# Which biaxial strain in the (0001) plane gives Ti2Ta2VC5 (R-3m) the wanted strain normal to the plane

Search over the biaxial strain in the (0001) plane for Ti2Ta2VC5 (R-3m), target strain normal to the plane −0.970 %, tolerance 0.100 %. Method PBEsol, program unnamed. Settings that can be run are limited to -1.5, -0.75, +0.75 and +1.5 %.

At −0.75 % the first run gives 0.487 %.

Current value: too high. Since a crystal that is stretched in a plane usually gets thinner across it, the next setting is +1.5 %. Result: −0.959 %. The target was −0.970 %, and this result is within tolerance. Done.